In this exercise, we look for the biaxial strain in the (100) plane at which HfSi3Ge3C (Pmm2) has a density of 5.321 g/cm³, to within 0.010 g/cm³. The calculations use PBEsol in GPAW. Keep in mind that runs exist for -3, -2, -1 and 0 % only.

Starting at 0 %, we obtain 5.259 g/cm³. We move to -2 %, since the value so far is too low and stretching a crystal usually lowers its density. This run gives 5.389 g/cm³.

From a straight line through the last two points, the target should lie near -1.0 %. The closest setting we can use is -1 %, and there the result is 5.326 g/cm³. This is within the tolerance, so the search ends here.